For BaAlSi (P-6m2), we seek the thickness of a film with (11-20) faces that brings the mean nearest-neighbour distance to 2.736 Å, allowing a deviation of 0.004 Å. The values come from VASP calculations with r2SCAN. Calculations are available at 4.3, 6.4, 8.6 and 10.7 Å and at no other settings.

We begin at 10.7 Å, where the calculation yields 2.811 Å. The first run was placed at one end of the range of settings, and its result came out too high. Only settings on one side are left to try, so the search moves to 6.4 Å, which gives 2.763 Å. The change was right in direction but too small. A run at 4.3 Å, further along, yields 2.739 Å. Here the result agrees with the target of 2.736 Å to within the tolerance, and the search closes after three runs.